### Locating the biaxial strain in the (001) plane that yields a desired minimum direct gap for GeO2 (rutile)

We determine the biaxial strain in the (001) plane at which GeO2 (rutile) attains a minimum direct gap of 3.266 eV to within 0.007 eV, using HSE06@PBE in GPAW. All structures had been relaxed with PBEsol prior to these calculations. Calculations are available only at 0, +0.5, +1 and +1.5 %.

Starting from +1 %, the calculation gives 3.306 eV. This is too high, and one run does not show which direction lowers it. A second run at 0 % gives 3.406 eV.

Linear estimation from the two latest runs gives about +1.40 %. The nearest available setting is +1.5 %, which returns 3.265 eV. The result is close enough to the target of 3.266 eV, so no further runs are needed.